The question is at which number of layers the band gap of MoS2 (P6_3/mmc) reaches 2.139 eV, within 0.010 eV. I answer it with non-SCC DFTB+LJ calculations in DFTB+. These values use structures that I first relax with PBE+D3(BJ). The available runs cover 1, 2, 3 and 5 layers, with nothing in between.

The first result, at 2 layers, is 1.990 eV.

That falls short of the target, but one run alone does not show which way to go. At 1 layer I get 2.133 eV.

It falls within the tolerance, which ends the search after two runs.